The question here is at which share of Ba replaced by Sr the maximum zone-centre vibration frequency of BaCl2 (P-62m) reaches 233 cm⁻¹, within 1 cm⁻¹, and calculations with PBEsol in VASP are used to answer it. Runs are possible at no settings other than 0, 33.3, 66.7 and 100 %, so the question can be answered only to within the spacing of this set.

The search opens with a run at 0 %, which gives 221 cm⁻¹. The search began at an end of the available settings, where the result proved too low. With every remaining option on the opposite side, the natural next step was 33.3 %, and it produced 228 cm⁻¹. Taking the last two results as lying on a straight line gives an estimate of about 57 % for the target. The closest setting available is 66.7 %, where the calculation gives 233 cm⁻¹. The value is within the tolerance, so the search stops at this point.